Goal: find the biaxial strain in the (111) plane at which the volume per atom of AlAs (zinc blende) reaches 22.27 Å³, within 0.06 Å³. Calculations with GFN1-xTB in tblite 0.8.0 are used to answer this. Runs can be done at -2, -1, 0, +1 and +2 % only.

The search starts at 0 %, which gives 21.71 Å³. With the value too low and the fact that stretching a crystal usually gives it more volume, +2 % is the next setting to run. It yields 22.27 Å³. Close enough to 22.27 Å³. Done after two runs.